# Tuning the band gap of LiTi2BiO6 (R3) by biaxial strain in the (0001) plane

Which biaxial strain in the (0001) plane gives LiTi2BiO6 (R3) a band gap of 2.769 eV? The tolerance is 0.009 eV. Runs with PBE in CP2K settle this. The crystal structures had been relaxed beforehand with r2SCAN. The permitted settings are -2, -1, 0, +1 and +2 %. Runs at other settings are not possible.

At 0 % the result is 2.712 eV.

The target is higher. With one run only, the way to go is unclear. The next run is at +1 %. It gives 2.769 eV.

The tolerance is met. The search is complete after two runs.